C (R-3m): which pressure gave the density we were after

We wanted to find the pressure at which C (R-3m) had a density of 2.47 g/cm³, give or take 0.01 g/cm³. For that we ran GFN1-xTB in tblite. Only the settings 0, 1, 2, 3 and 4 GPa are admissible for the calculations.

Our first try was at 0 GPa, which came out at 2.29 g/cm³. Since pressure raises the density, and our value was too low, we went to 1 GPa next. It came out at 2.37 g/cm³.

The linear estimate from the last two runs put the target at about 2.2 GPa, so we went to 2 GPa, the nearest available setting. That gave 2.43 g/cm³. Joining the last two results with a straight line pointed to about 2.7 GPa for the target. The run at 3 GPa, the nearest available setting, gave 2.47 g/cm³. That fell inside the tolerance, and we were done after four runs.